**Target lattice parameter a for HfRhGe (P-62m): scan of share of Ge replaced by Si**

Sought: the share of Ge replaced by Si at which HfRhGe (P-62m) has a lattice parameter a of 6.509 Å, within 0.003 Å. Calculations with PBEsol in CP2K 2026.2. Runs are possible only at 0, 33.3, 66.7 and 100 %.

At 100 % the value is 6.433 Å. The first run used the extreme setting, and its value was too low, so only settings on one side remain. Next is 66.7 %, giving 6.499 Å.

The step helped but not enough. Continuing to 33.3 % gives 6.507 Å. This meets the target: 6.507 Å at 33.3 %, reached in three runs.